Selection by band gap from crystals of space group R3m that contain arsenic

The task in this entry is to find, among 16 crystals of space group R3m that contain arsenic, one whose band gap is 0.20 eV within 0.05 eV. Each candidate is calculated separately with PBEsol in Quantum ESPRESSO 7.5. The structures used here had been relaxed beforehand with PBE, not with the method of the calculations themselves.

Known beforehand is the mean atomic mass of each candidate. It is listed here.

\begin{tabular}{lr}
\hline
candidate & mean atomic mass (u) \\
\hline
AlGaSbAs & 73.35 \\
Al5B2As5P2 & 42.36 \\
GaInAsP & 72.61 \\
In5As3P2 & 86.08 \\
Al3Ga4As4N3 & 50.11 \\
Fe2SbAsO6 & 40.44 \\
Al5As3P2 & 42.16 \\
Al3Ga4As4P3 & 53.75 \\
Al4SbAs3 & 56.81 \\
Al4AsP3 & 34.47 \\
AlGa4As5 & 68.05 \\
Ga2SbAs & 84.03 \\
Al2SbAs & 62.66 \\
In2AsN & 79.64 \\
Ga2BiAs & 105.84 \\
AlGa3Sb2As2 & 78.69 \\
\hline
\end{tabular}

I choose candidates with the help of earlier results for crystals of space group R3m that contain arsenic: in these, the mean atomic mass and the band gap mostly move in opposite directions, so a higher mean atomic mass points to a smaller band gap.

1. I start with Al2SbAs and obtain 0.32 eV.
2. That is too high, so I turn to a crystal with a higher mean atomic mass: AlGa4As5, whose mean atomic mass is 68.05 u. It gives 0.29 eV.
3. A straight line through the last two results puts the target at a mean atomic mass of about 84.22 u. Of the candidates left, Ga2SbAs comes nearest with 84.03 u, and it gives 0.00 eV.
4. On a straight line through the last two results the target lies at a mean atomic mass of about 73.01 u, so I go to AlGaSbAs, which comes nearest among the rest at 73.35 u. It yields 0.20 eV.

With 0.20 eV, AlGaSbAs meets the target of 0.20 eV. The search took four runs.